Among 9 crystals of space group F-43m, a crystal with a Debye temperature of 303.23 K ± 6.00 K is sought. Candidates are calculated one after another using UPET 0.3.1 at the PET-OMat-S level.

The following values of mean nearest-neighbour distance were taken from earlier calculations on the candidates.

| candidate | mean nearest-neighbour distance (Å) |
|---|---|
| GdMgFe4 | 2.6522 |
| MgCr4CuSe8 | 2.5030 |
| LuYFe4 | 2.6802 |
| WSBr | 2.5215 |
| MgScTlAg | 3.0114 |
| CaMgCo4S8 | 2.3198 |
| MgHfTlAg | 3.0073 |
| TiCoPtMo | 2.6424 |
| SrTiCuH6 | 1.9306 |

Among crystals of space group F-43m, a larger mean nearest-neighbour distance has mostly been found together with a lower Debye temperature in earlier results, and the search is guided accordingly. The search begins with SrTiCuH6, giving 383.92 K. As the last result is too high, CaMgCo4S8, with a larger mean nearest-neighbour distance (2.3198 Å), was calculated next and gave 366.05 K. Since the value was above the target, TiCoPtMo was tried next, with a larger mean nearest-neighbour distance of 2.6424 Å. The result was 302.81 K. The search concludes with TiCoPtMo, for which 302.81 K is obtained, within tolerance of the target.